## Setting the density of states near the Fermi level of SrSi2 (I4_1/amd) through the share of Sr replaced by La

This section describes how I searched for the share of Sr replaced by La at which the density of states near the Fermi level of SrSi2 (I4_1/amd) equals 0.38 states/eV per atom within 0.01 states/eV per atom, with calculations at the PBEsol level in SIESTA. The structures used here are those obtained from an earlier relaxation with LDA. Only 0, 25, 50, 75 and 100 % can be used as settings.

Starting at 0 %, I obtain 0.28 states/eV per atom. The value from the first run, taken at an end of the range, was too low. The settings left to try all lie on the same side of it. Of these, 50 % is next, with a result of 0.38 states/eV per atom. This is within the tolerance of the target, so I stopped the search here.